**Tuning NbVNi6 (C2/m) to a wanted mean nearest-neighbour distance by varying the strain along [001] under uniaxial stress**

To find the strain along [001] under uniaxial stress that brings the mean nearest-neighbour distance of NbVNi6 (C2/m) to 2.4735 Å (within 0.0020 Å), I ran a series of vdW-DF-C09 calculations with SIESTA 5.4.2. The choice is limited to -2, -1, 0, +1 and +2 %, so any answer has to be one of those.

A first calculation at 0 % comes out at 2.4784 Å. At this point the result is too high. The physics helps here: stretching a crystal usually moves its atoms apart. So -1 % is the sensible next step, and it returns 2.4700 Å. No setting hits the target. The neighbouring settings -1 % and 0 % give results on either side of 2.4735 Å, but neither is within the tolerance. The closer one is -1 %, with 2.4700 Å. A straight line between the two results reaches 2.4735 Å at about -0.6 %.